Which of the films that contain silicon has the wanted work function

Which of these 17 films that contain silicon reaches a work function of 3.630 eV? A miss of up to 0.070 eV is allowed. We compute the work function of one candidate after another, using r2SCAN in VASP 6.6.1. We start from known values. Earlier calculations give the mean nearest-neighbour distance listed here for each candidate.

```
candidate         crystal structure    film  mean nearest-neighbour distance (Å)
HfTiSi2(010)                 P2_1/m   7.4 Å                               2.4889
NbWSi2Ge2(100)                 C2/m   8.1 Å                               2.5765
Hf3Si2(100)                  P4/mbm  10.5 Å                               2.6029
PdPtSi(100)                   I-4m2  10.1 Å                               2.4242
W2MoSi4Ge2(100)                Fmm2   6.9 Å                               2.5363
Zr3Ru2MoSi3(010)               Amm2  11.8 Å                               2.5631
MoSiC2(11-20)                   R3m   9.3 Å                               1.8943
SrScSi4(100)                  I-4m2   8.4 Å                               2.5224
HfVSi(100)                   P4/nmm   5.4 Å                               2.5623
TiCoSi4(010)                   Amm2   6.9 Å                               2.3426
BaPtSi3(100)                   I4mm   8.8 Å                               2.6085
CrSi2(0001)                  P6_422   8.4 Å                               2.3869
CoNi2Si6(100)                I4/mmm   5.7 Å                               2.2966
CaSi2(11-20)                   R-3m   3.9 Å                               2.5073
BaAlSi(11-20)                 P-6m2   8.6 Å                               2.7977
BaSi2(10-11)              CdI2 type  11.6 Å                               2.7063
NiPtSi2(100)                 Pmn2_1   3.5 Å                               2.2234
```

Earlier results for films that contain silicon show a pattern. Those with a larger mean nearest-neighbour distance mostly have a smaller work function. This guides our choice.

1. First up is PdPtSi(100), with a result of 5.094 eV.
2. Too high. The next candidate should have a larger mean nearest-neighbour distance. We take BaAlSi(11-20) (2.7977 Å), which gives 3.237 eV.
3. Drawing a straight line through the last two results suggests a mean nearest-neighbour distance of about 2.7187 Å. Next is BaSi2(10-11), which comes nearest with 2.7063 Å. It returns 2.961 eV.
4. This goes the wrong way. BaSi2(10-11) breaks the rule of thumb, which shows that the mean nearest-neighbour distance alone does not decide. The search continues. A smaller mean nearest-neighbour distance should bring the value up. So we try HfTiSi2(010), at 2.4889 Å. The result is 3.750 eV.
5. The last two results, joined by a straight line, point to a mean nearest-neighbour distance of roughly 2.5220 Å. Next: SrScSi4(100) (2.5224 Å), result 3.288 eV.
6. The result is below the target. We move to CaSi2(11-20), with a smaller mean nearest-neighbour distance of 2.5073 Å. Its result is 3.631 eV.

This crystal meets the target of 3.630 eV. The search is complete.